The goal is a strain normal to the plane of 0.646 % for TaNb3P4 (C2), give or take 0.100 %. The question is what biaxial strain in the (001) plane gets there. We use PBEsol calculations in the unnamed plane-wave code to find out. Runs were possible at a fixed set of settings only. These were -3, -1.5, +1.5 and +3 %.

The search begins at +3 %, with a result of −1.217 %. The search tries +1.5 % next and gets −0.632 %. The reason for this choice is simple. The value was too low, and a crystal that is stretched in a plane usually gets thinner across it. A linear estimate puts the target at roughly −1.8 %. We try −1.5 %, the nearest setting, and get 0.654 %. That is within the tolerance, and the search ends.